Search for the strain along [001] under uniaxial stress that sets the density of Ti4Si3Ge (Fmmm)

The aim is to find the strain along [001] under uniaxial stress at which Ti4Si3Ge (Fmmm) has a density of 4.940 g/cm³, within 0.005 g/cm³. The density is calculated with PBEsol in VASP. The available settings are limited to -2.4, -1.2, 0, +1.2 and +2.4 %.

We start at 0 %, which gives 4.994 g/cm³.

The value so far is too high. Since stretching a crystal usually lowers its density, the next setting is +2.4 %, which gives 4.939 g/cm³.

This run is within the tolerance, and the search concludes after two runs.